This search looks for the biaxial strain in the (001) plane at which the band gap of YScAl4N6 (Cm) hits 1.410 eV to within 0.006 eV, using PBE as implemented in VASP. Calculations can be done at -1.5, -0.75, 0, +0.75 and +1.5 %, and at no other setting.

Our first setting is 0 %. It gives 1.394 eV. We are below the target and do not yet know which way to move. So the next run is at +0.75 %, which gives 1.384 eV. The linear estimate from the two latest results is about -1.20 %. At -1.5 %, the nearest available setting, the result is 1.457 eV. With the target bracketed by the runs at -1.5 % and 0 %, -0.75 % is the natural next choice. It gives 1.423 eV. We stop here with no setting that works. The results for -0.75 % and 0 % lie on either side of 1.410 eV, and these two settings are next to each other, so there is nothing in between to try. Neither is within the tolerance. The closest is -0.75 %, giving 1.423 eV, and a straight line between the two results crosses the target at about -0.41 %.